### The biaxial strain in the (001) plane that gives Sr2TiSnO6 (Fm-3m) a chosen in-plane stress

The search varies the biaxial strain in the (001) plane until the in-plane stress of Sr2TiSnO6 (Fm-3m) matches −7.9 GPa within 0.7 GPa, using PBEsol in GPAW. Only the settings -2, -1, +1 and +2 % are available for this search.

The initial setting is +1 %, and the result is 3.4 GPa. So far the result is too high, and more stretching needs more tensile stress. The next run therefore uses −1 % and yields −3.8 GPa. By a linear estimate from the last two runs, the target lies at about −2.1 %. At the nearest setting, −2 %, the result is −8.1 GPa. The value falls within the tolerance of the target, which ends the search.

The table below lists every run described above, in the order of execution.

| strain (%) | in-plane stress (GPa) |
|---|---|
| 1 | 3.4 |
| −1 | −3.8 |
| −2 | −8.1 |